Li3Bi (I4/mmm): adjusting share of Bi replaced by Sb to reach a given lattice parameter a

Using VASP 6.6.1 at the PBEsol level, we searched for the share of Bi replaced by Sb giving Li3Bi (I4/mmm) a lattice parameter a of 4.7074 Å, within 0.0060 Å. The settings open to us are limited to 0, 33.3, 66.7 and 100 %.

We started at 100 %, which gives 4.5938 Å. Starting from an extreme setting gave a value below the target. That leaves only the settings on one side, and 33.3 % comes next, at 4.6667 Å. Right direction, not far enough: the run at 0 % yields 4.7047 Å. Close enough to 4.7074 Å, so the search is complete.